Screening films with (11-20) faces by surface energy

Goal: a surface energy of 0.936 J/m², within 0.050 J/m², among 11 films with (11-20) faces. Method: PET-OMat-S+D3(BJ) in UPET 0.3.1, applied to one candidate after another.

The mean nearest-neighbour distance of every candidate is known from earlier calculations. Here they are.

```
candidate          crystal structure   film  mean nearest-neighbour distance (Å)
LiNbO3(11-20)                    R3c  7.7 Å                               1.8971
Al2SbAs(11-20)                   R3m  4.2 Å                               2.4752
InSb(11-20)                 wurtzite  6.9 Å                               2.8436
Mg3HgTe2S2(11-20)               P3m1  8.6 Å                               2.5174
AlIn3P4(11-20)                  P3m1  8.1 Å                               2.4592
MgSiN2(11-20)                   P3m1  4.6 Å                               1.7713
Zn5Te3S2(11-20)                  R3m  6.1 Å                               2.4196
BeO(11-20)                  wurtzite  4.0 Å                               1.5670
Ga2AsP(11-20)                    R3m  6.0 Å                               2.3780
Na2PdC2(11-20)                 P-3m1  4.5 Å                               1.8909
Ga3AsP2(11-20)                  P3m1  7.8 Å                               2.3631
```

Among films with (11-20) faces, a larger mean nearest-neighbour distance mostly goes with a lower surface energy. Earlier results show this. It guides which candidate to try next. We start with Al2SbAs(11-20). The result is 0.679 J/m². We are below the target. We pick a crystal with a smaller mean nearest-neighbour distance. That is Ga3AsP2(11-20), with 2.3631 Å, and it gives 0.926 J/m². That crystal meets the target of 0.936 J/m². The search ends after two runs.